Quantum ESPRESSO calculations with PBEsol guide the search. The target is a strain normal to the plane of 1.004 % for W2MoO9 (Cmmm), within 0.090 %. We vary the biaxial strain in the (100) plane. We can run the calculation only at -3, -1.5, +1.5 and +3 %.

The first run, at +3 %, gives -0.841 %. Physics points the way here: a crystal that is stretched in a plane usually gets thinner across it. With the value too low, we pick -1.5 %. The result is 0.483 %. A straight line through the last two runs reaches the target at about -3.3 %. The nearest available setting is -3 %. It gives 1.001 %. That is close enough to 1.004 %, and we stop here after three runs.